At what biaxial strain in the (0001) plane does Li16Nb2N8O (R-3) arrive at a band gap of 3.514 eV, give or take 0.005 eV? The search below answers this with PBE calculations in Quantum ESPRESSO. Runs are available at -1.6, -0.8, 0, +0.8 and +1.6 % and at no other settings.

Starting at +0.8 %, the calculation returns 3.439 eV. That is too low, but a single run does not reveal which way to go, so a second run follows at -0.8 %. It gives 3.490 eV.

Fitting a straight line to the last two points puts the target near -1.55 %. At -1.6 %, the nearest setting available, the result is 3.514 eV. This is within the tolerance of the target value, so no further runs are needed.